Among 11 crystals of space group Pmm2, which reaches a band gap of 3.899 eV to within 0.200 eV? VASP calculations with HSEsol, one candidate at a time, will tell. Before the property calculations, each structure was relaxed with PBEsol. The candidates and their known mean atomic mass:

| candidate | mean atomic mass (u) |
|---|---|
| CuAsPI | 74.1 |
| Ba2TiSnO6 | 53.7 |
| SiSn3O8 | 42.7 |
| AgAsPI | 85.2 |
| AuAsPI | 107.4 |
| AlInSbAs | 84.6 |
| GaInAsP | 72.6 |
| AlInSbP | 73.6 |
| BaSrZr2O6 | 50.3 |
| InCuSeS | 72.3 |
| VAuSeO | 85.7 |

The mean atomic mass serves as a guide here, since earlier results for crystals of space group Pmm2 show that a higher mean atomic mass mostly comes with a smaller band gap. First run: AlInSbP, giving 0.873 eV. Below the target. Next is BaSrZr2O6, whose mean atomic mass is lower at 50.3 u, with a result of 4.728 eV. From the last two results, a linear estimate puts the target near a mean atomic mass of 55.3 u. The next candidate is therefore Ba2TiSnO6, with 53.7 u. It gives 3.571 eV. After three runs, the search ends without a match. The results so far and the search rule place the wanted mean atomic mass between 50.3 u and 53.7 u, but none of the untried candidates falls in that range. The closest result was that of Ba2TiSnO6, at 3.571 eV.